Calculations with PBE in SIESTA were used to find the biaxial strain in the (010) plane at which HfGe2N4 (Pm) has a minimum direct gap of 1.205 eV, within 0.030 eV. Before these calculations, the structures were relaxed with PBEsol. The settings at which runs are possible are limited to 0, +1.5, +3 and +4.5 %.

The search was started at +1.5 %, where 1.423 eV was obtained. Too high a value was obtained, and one run does not show which way to go. A second run at +4.5 % gave 0.945 eV. By a linear estimate through the last two runs, about +2.9 % would be needed. At +3 %, the nearest setting available, 1.210 eV was obtained. The target of 1.205 eV is met within the tolerance, so no further runs were needed.